## Finding a crystal with a required transverse speed of sound among crystals of two elements

This section shows how to search a set of 10 crystals of two elements for a transverse speed of sound of 2.343 km/s, within 0.080 km/s. The transverse speed of sound of each candidate is calculated in turn with PBEsol in the unnamed plane-wave code.

Before we begin, we collect the known values of mean atomic mass for all candidates in a table.

| candidate | mean atomic mass (u) |
|---|---|
| Mo5B6 (Cmmm) | 49.5 |
| CaPd5 (P6/mmm) | 95.4 |
| TiMo6 (C2/m) | 89.1 |
| LiAu2 (CdI2 type) | 133.6 |
| Re3W (P4/mmm) | 185.6 |
| Pt2B (Pnnm) | 133.7 |
| YGa2 (P6/mmm) | 76.1 |
| TiMo8 (I4/mmm) | 90.6 |
| Ge3N4 (P6_3/m) | 39.1 |
| Mo3Ge (Pm-3n) | 90.1 |

Among crystals of two elements, a higher mean atomic mass has mostly gone together with a lower transverse speed of sound in earlier results. This helps us decide which candidate to try next. The first candidate is YGa2, with a calculated transverse speed of sound of 3.064 km/s. Since the value is too high, the next candidate should have a higher mean atomic mass. We take CaPd5 (95.4 u) and find 2.595 km/s. This is too high, so we next choose a crystal with a higher mean atomic mass: LiAu2, whose mean atomic mass is 133.6 u. It gives 1.425 km/s. After three runs, the search can be brought to a close. The results so far, read together with the guiding rule, place the mean atomic mass of the wanted crystal between 95.4 u and 133.6 u. None of the candidates not yet tried lies in this interval. The nearest value obtained was that of CaPd5, at 2.595 km/s.